Among 16 crystals that contain silicon, one with an elastic constant C13 of 57.9 GPa within 5.0 GPa is the goal. We compute the elastic constant C13 candidate by candidate with PET-OMAD-S in UPET.

For each candidate, earlier calculations already provide the formation energy. The following table summarises these values.

```
candidate   structure  formation energy (eV/atom)
Ir3Si2          P-3m1                     -0.6412
Si3Sn5           P3m1                      0.1505
SrSi2          P6/mmm                     -0.4051
Ta2NbSi3C6       P3m1                      0.0405
SiSn3           P-4m2                      0.0970
HfSi5C6            R3                     -0.1552
Si2GeSn2C3        R3m                      0.3731
Hf2SiC         P4/mmm                     -0.4113
VSi3C4           P3m1                     -0.1345
Nb2SiC           R-3m                     -0.5241
Si3Ge2SnC2       P3m1                      0.3378
Si3N4            P31c                     -1.2561
ZnRu2Si        P4/mmm                     -0.3872
SiC          wurtzite                     -0.2676
Mg2SiSnN4         I-4                     -0.8411
LaRu2Si2       I4/mmm                     -0.8646
```

For crystals that contain silicon, earlier results link a higher formation energy to a lower elastic constant C13 in most cases, and the search relies on this link. For the first candidate, Nb2SiC, the calculation gives 156.7 GPa. Too high, so we pick a crystal with a higher formation energy. The choice is Si3Ge2SnC2, at 0.3378 eV/atom, which gives 60.4 GPa. This matches the target of 57.9 GPa, and the search stops after two runs.